## Search among crystals of space group Cm for a set band gap

The aim is to find which of 11 crystals of space group Cm has a band gap of 1.12 eV, to within 0.08 eV. The band gap is calculated for one candidate at a time with optB88-vdW in CP2K. These calculations start from structures that had already been relaxed with PBEsol. The mean atomic mass of each candidate is already known and is listed below.

```
candidate      mean atomic mass (u)
AlSbN2                        44.19
HfTi3ZnAu                     97.41
Ga2In5Ag3Au2                 119.26
B2PN                          16.65
Hf2Ti2ZnAu                   119.18
ZnCd4Te5                     115.30
InAlN2                        42.45
GeSnSb4Se8                    93.58
In5Ag3Au2Sn2                 127.42
NaLi2Sc3N3Cl3                 26.68
As2PN5                        31.36
```

Among crystals of space group Cm, a higher mean atomic mass has mostly gone with a smaller band gap in earlier results. The search uses this to pick the next candidate.

1. The first calculation, for ZnCd4Te5, gives a band gap of 0.73 eV.
2. As the result is too low, the search moves to a lower mean atomic mass, choosing GeSnSb4Se8 (93.58 u). This gives 0.00 eV.
3. Contrary to the rule of thumb, GeSnSb4Se8 takes the value further from the target. Evidently the mean atomic mass is not the only factor. As the result is too low, the search moves to a lower mean atomic mass, choosing AlSbN2 (44.19 u). This gives 1.06 eV.

This is the crystal being sought, so the search ends here.